My aim was to find the pressure for which the mean nearest-neighbour distance of Al2Ga6Te3Se3S2 (Pm) comes to 2.428 Å with an accuracy of 0.003 Å. I did this with MACE-MPA-0+D3(BJ) in MACE. I could only run the calculations at 0, 1.5, 3, 4.5 and 6 GPa.

My first run, at 0 GPa, gave 2.461 Å. Because pressure usually brings the atoms closer together, and my value was too high, I tried 3 GPa next and obtained 2.427 Å. That is close enough to the target of 2.428 Å, and the search ended after two runs.